The aim was to find, among 14 crystals that contain oxygen, one whose density is 7.187 g/cm³ to within 0.200 g/cm³. I used MACE-MPA-0 in MACE and calculated one candidate at a time. Below, each candidate is listed with its known mean atomic mass.

<table>
<tr><th>candidate</th><th>structure</th><th>mean atomic mass (u)</th></tr>
<tr><td>AlAu2BiO4</td><td>P-3m1</td><td>87</td></tr>
<tr><td>TiC3O8</td><td>C2/m</td><td>18</td></tr>
<tr><td>TiSi3O8</td><td>P-43m</td><td>22</td></tr>
<tr><td>Sr2LiReO6</td><td>Fm-3m</td><td>46</td></tr>
<tr><td>VGaO3</td><td>R3c</td><td>34</td></tr>
<tr><td>NaTi2BiO6</td><td>P4/mmm</td><td>42</td></tr>
<tr><td>CsTe2O6</td><td>Fd-3m</td><td>54</td></tr>
<tr><td>Zn4Si2GeSnO12</td><td>R3</td><td>35</td></tr>
<tr><td>La2VCuO6</td><td>P4/mmm</td><td>49</td></tr>
<tr><td>GeFe2O4</td><td>spinel</td><td>35</td></tr>
<tr><td>MgZnSn2O6</td><td>Cm</td><td>42</td></tr>
<tr><td>Ca3ZnO</td><td>Pm-3m</td><td>40</td></tr>
<tr><td>RbOs2O6</td><td>Fd-3m</td><td>62</td></tr>
<tr><td>SrSbNO2</td><td>I4/mcm</td><td>51</td></tr>
</table>

Among crystals that contain oxygen, earlier results show that those with a higher mean atomic mass mostly have a higher density. I used this to guide the choice. A first run for MgZnSn2O6 gives 5.476 g/cm³. The result lies below the target, so the next candidate was RbOs2O6, with a higher mean atomic mass of 62 u. Its result is 6.938 g/cm³. Since the result is too low, the next candidate has a higher mean atomic mass. I chose AlAu2BiO4 (87 u), which gives 9.846 g/cm³. I made three runs in total and did not find the crystal I was looking for. By the rule behind the search and the values obtained, its mean atomic mass should lie between 62 u and 87 u. None of the candidates left untried falls in that window. The nearest value came from RbOs2O6, with 6.938 g/cm³.